Which pressure brings the volume per atom of Ga2Ge2Te5 (P-3m1) to 27.942 Å³? We accept results within 0.100 Å³. Each run is done with VASP at the rVV10 level. Runs are only possible at 0, 1, 2 and 3 GPa.

The first run, at 0 GPa, gives 28.687 Å³. The search stands at a value that is too high. It is known that pressure lowers the volume per atom. Following that, the next setting is 1 GPa. It gives 27.949 Å³. This value is close enough to the target of 27.942 Å³. The search took two runs.